This search asks which of 9 crystals of space group P-4m2 reaches an effective hole mass of 1.5 mₑ, within 0.1 mₑ. We use mBJ in VASP and calculate one candidate at a time. Before these calculations, the structures had been relaxed with another method, PBEsol.

Earlier calculations already give the minimum direct gap of each candidate, as listed in the following table.

```
candidate	minimum direct gap (eV)
GaBP2	1.5
MgZnTe2	2.7
GaAlP2	2.5
YAlN2	3.2
GaInP2	2.0
InBN2	1.7
ScInN2	3.0
InAlSb2	1.2
Hf2SiGeO8	4.8
```

Our choice was guided by earlier results for crystals of space group P-4m2, which show that those with a larger minimum direct gap mostly also have a larger effective hole mass.

We begin the search with ScInN2 and obtain an effective hole mass of 1.2 mₑ. That lies below the target, so we move to YAlN2, which has a larger minimum direct gap of 3.2 eV. The calculation gives 1.3 mₑ. We need to bring the value up, so the next crystal should have a larger minimum direct gap. We pick Hf2SiGeO8 (4.8 eV) and get 3.1 mₑ. In all, three runs were made. Read together with the rule behind the search, their results put the minimum direct gap of the wanted crystal between 3.2 eV and 4.8 eV. No remaining candidate has a minimum direct gap in that range, so the search ends without a result. The closest was YAlN2, at 1.3 mₑ.